I looked for a crystal with a bulk modulus of 71.04 GPa, within 2.00 GPa, among 10 crystals that contain iodine, working through them one at a time with r2SCAN in the unnamed code.

From earlier calculations, the mean nearest-neighbour distance of each candidate is already known, as the table below shows.

| candidate | mean nearest-neighbour distance (Å) |
|---|---|
| In2ICl (P4/mmm) | 3.3653 |
| KI (rock salt) | 3.5462 |
| K2ICl (P4/mmm) | 3.3823 |
| RbPbI3 (cubic perovskite) | 3.4297 |
| Cs2GePbI6 (Fm-3m) | 3.2616 |
| FeSbI (Pmn2_1) | 2.5533 |
| Tl2ICl (P4/mmm) | 3.3987 |
| K4I3Cl (Im-3m) | 3.6300 |
| CsRbPb2I6 (Pmn2_1) | 3.3241 |
| LaSc2S4I (P4/mmm) | 2.6106 |

Earlier results for crystals that contain iodine show that those with a larger mean nearest-neighbour distance mostly have a lower bulk modulus, and I used this to guide the choice.

1. The search began with Cs2GePbI6, at 18.52 GPa.
2. Being too low, the result pointed to a crystal with a smaller mean nearest-neighbour distance. That was FeSbI, at 2.5533 Å, with a result of 70.62 GPa.

That matches 71.04 GPa, so this crystal is the one the search was after.